# Screening sheets that contain molybdenum for a required minimum direct gap

We look among 13 sheets that contain molybdenum for one with a minimum direct gap of 0.90 eV, to within 0.03 eV. Each candidate is calculated separately with PBE+D3(BJ) in GPAW.

Previous calculations provide the mean nearest-neighbour distance for every candidate:

```
candidate                            form  mean nearest-neighbour distance (Å)
WMoTe4                       single layer                               2.7347
Mo3SeS5                      single layer                               2.4154
WMoTe2Se2                        2 layers                               2.6112
MoSeS        turned 180°, S over a hollow                               2.4460
WMoS4                            3 layers                               2.4030
Mo4Se7S                      single layer                               2.4847
W2Mo2SeS7                        2 layers                               2.4131
Mo2TeSe2S                    single layer                               2.4934
WMo2Se3S3                    single layer                               2.4446
MoTe4Br                          2 layers                               2.7621
W2MoS6                       single layer                               2.4062
Mo2Se3S                      single layer                               2.4646
Li2Mo6P3Cl3                  single layer                               2.5094
```

Among sheets that contain molybdenum, a larger mean nearest-neighbour distance has mostly gone with a smaller minimum direct gap in earlier results, and this guides which candidate to try next. We start with W2Mo2SeS7. It gives 1.41 eV. Too high. We move to a crystal with a larger mean nearest-neighbour distance, namely WMoTe2Se2 (2.6112 Å), which gives 1.16 eV. To bring the value down toward the target, we try a larger mean nearest-neighbour distance. WMoTe4, at 2.7347 Å, gives 1.16 eV. Since the value is too high, the next choice is MoTe4Br, whose mean nearest-neighbour distance of 2.7621 Å is larger. It yields 0.90 eV. That meets the requirement, and this crystal is the one the search was after. The search took four runs.